Finding the share of As replaced by P that gives Al4SbAs3 (Amm2) the wanted density

The task is to determine the share of As replaced by P that brings the density of Al4SbAs3 (Amm2) to 3.2 g/cm³ ± 0.1 g/cm³, by calculations with PBE in Quantum ESPRESSO. Calculations are available only at 0, 33.3, 66.7 and 100 %.

The search begins at 0 %, which gives 3.8 g/cm³. A value too high at the extreme setting leaves settings on one side only. Of these, 33.3 % comes next. Its result is 3.5 g/cm³.

By a linear estimate from the two most recent runs, the target lies at about 67 %. At 66.7 %, the nearest available setting, the result is 3.2 g/cm³. This meets the tolerance. The search is complete.